The aim is to find the biaxial strain in the (010) plane at which the in-plane stress of SiGe7 (Cm) reaches -3.83 GPa, within 0.40 GPa. Calculations with r2SCAN in VASP are used. Results can be obtained for -2, -1, +1 and +2 %, but not for intermediate or other settings.

The first run, at +1 %, gives 1.83 GPa. As the value is too high and more stretching needs more tensile stress, the next run uses -1 %. The result is -1.91 GPa. The last two runs, joined by a straight line, point to about -2.0 %. The nearest setting, -2 %, gives -3.90 GPa. The result is within tolerance, which ends the search after three runs.